The question is at which shear strain between [100] and [001] the band gap of Ca4Bi2O (I4/mmm) comes to 1.578 eV to within 0.006 eV. It is answered by calculations with DSH in VASP. The structures used here come from an earlier relaxation carried out with r2SCAN. Only the settings 0, +1.5, +3 and +4.5 % are available for the calculations.

The first run is made at 0 % and gives 1.704 eV. The first run used an end setting of the range and its result was too high, so only settings on one side remain. The next is +3 %, which gives 1.629 eV.

Estimate (straight line through the last two runs): about +5.0 %. Next run at +4.5 %, nearest available. Result: 1.578 eV. That lies within the tolerance, and no further runs are needed.

For reference, the complete set of runs is given below in the order of execution.

```
strain (%)  band gap (eV)
0                   1.704
3                   1.629
4.5                 1.578
```